We want the in-plane stress of La2Se2O (P2_1/c) to come to 0.9 GPa, give or take 0.2 GPa, and we look for the biaxial strain in the (001) plane that does this. Each run is a PBEsol calculation in VASP. Keep in mind that runs are possible only at -1.6, -0.8, +0.8 and +1.6 %.

We begin with -0.8 %, which gives -1.0 GPa. So far the result is too low. We know that more stretching needs more tensile stress, and this tells us which side to move to. The next setting is +0.8 %, and it gives 1.0 GPa. This meets the target: at +0.8 % the result is 1.0 GPa, within range of 0.9 GPa, after two runs. Interpolated between the runs, exactly 0.9 GPa corresponds to about +0.720 %.